In this example we search 16 crystals that contain nitrogen for a Debye temperature of 370.97 K, allowing 10.00 K, and we calculate the Debye temperature of one candidate at a time with PET-MAD-S 1.6 in UPET. The table below gives the volume per atom of every candidate, taken from earlier calculations.

| candidate | structure | volume per atom (Å³) |
|---|---|---|
| Y2Sc5InN8 | P4/mmm | 12.39 |
| Ga3InN4 | P-43m | 12.35 |
| ScGaIn4N6 | Cm | 14.64 |
| Ga2InN3 | Immm | 10.49 |
| Ti4NbRuC3N3 | Pm | 10.13 |
| Al2GaAs2N | P3m1 | 18.45 |
| TaNb3N4 | Pmm2 | 10.88 |
| InN | zinc blende | 15.59 |
| NbMo3C2N2 | Pm | 10.63 |
| Sc3In2N5 | I4/mmm | 11.85 |
| Zr6CN5 | C2/m | 12.31 |
| TiWN2 | Pmm2 | 9.86 |
| Nb6CN5 | P2/m | 10.96 |
| ScGa2In3N6 | Cm | 13.92 |
| In8Sb3N5 | Pm | 22.81 |
| Hf4NbN5 | I4/mmm | 11.49 |

Among crystals that contain nitrogen, a larger volume per atom has mostly gone together with a lower Debye temperature in earlier results. We use this trend to decide which candidate to try next.

1. Our first choice is ScGaIn4N6, for which we obtain 419.22 K.
2. Since the result is too high, InN comes next. Its volume per atom of 15.59 Å³ is larger. The calculation gives 372.10 K.

The search ends with InN, whose value of 372.10 K meets the target after two runs.